# Searching crystals that contain rhenium for a given electron mean free path at 300 K

Which of 13 crystals that contain rhenium has an electron mean free path at 300 K of 7.55 nm, within 0.40 nm? The electron mean free path at 300 K is calculated for one candidate at a time with PBEsol in the unnamed plane-wave code.

For each candidate, the Drude plasma energy is already known from previous calculations. The table below shows these values.

```
candidate  structure  Drude plasma energy (eV)
Ta2Re3          R-3m                      6.41
VRe        CsCl type                      5.97
TaReMoP3         P-6                      2.96
TaRe2      CdI2 type                      8.17
NbRe2         I4/mmm                      8.03
Pt3Re         I4/mmm                      5.92
TiTaRe2         P4mm                      5.86
ReW        CsCl type                      8.70
NbRe2      CdI2 type                      8.38
TaRe          P4/nmm                      5.11
ReB2        P6_3/mmc                      6.13
NbRe            Cmme                      6.83
Re2W3           R-3m                      7.94
```

Among crystals that contain rhenium, a higher Drude plasma energy has in earlier results mostly gone together with a shorter electron mean free path at 300 K. The search draws on this tendency. We begin with NbRe2 (CdI2 type), which gives 4.10 nm. The next candidate, NbRe, has a lower Drude plasma energy of 6.83 eV, since the last result was too low. It gives 3.26 nm. For NbRe, the value moved the wrong way. So the Drude plasma energy does not decide the matter alone. The search proceeds. The next candidate, TaRe, has a lower Drude plasma energy of 5.11 eV, since the last result was too low. It gives 6.85 nm. Too low a result points to a crystal with a lower Drude plasma energy. The choice is TaReMoP3, with 2.96 eV. It yields 7.49 nm. The tolerance is satisfied. The search ends with this crystal.